For InCuO2 (R-3m), we looked for the biaxial strain in the (0001) plane at which the volume per atom was 14.49 Å³, give or take 0.04 Å³. We ran PBE in VASP 6.6.1 at one setting after another. We could only run calculations at -2, -1, 0, +1 and +2 %, so we limited the search to these settings.

We began with a run at 0 %, which gave 14.27 Å³.
We were too low at this stage. Since stretching a crystal usually gives it more volume, we moved to +1 %, on the side that should correct this. That run gave 14.47 Å³.
Since this was close enough to the target of 14.49 Å³, no further runs were needed.